Which biaxial strain in the (0001) plane brings the density of Rh3Si2 (P-3m1) to 8.61 g/cm³, within 0.01 g/cm³? r2SCAN calculations in VASP 6.6.1 are made at several settings to find out. The available settings are limited to -2, -1, 0, +1 and +2 %.

A first calculation at 0 % yields 8.77 g/cm³. It is known that stretching a crystal usually lowers its density. The value so far being too high, +2 % was chosen next and gave 8.61 g/cm³. The value is close enough to the target, so no further run is needed. The search took two runs.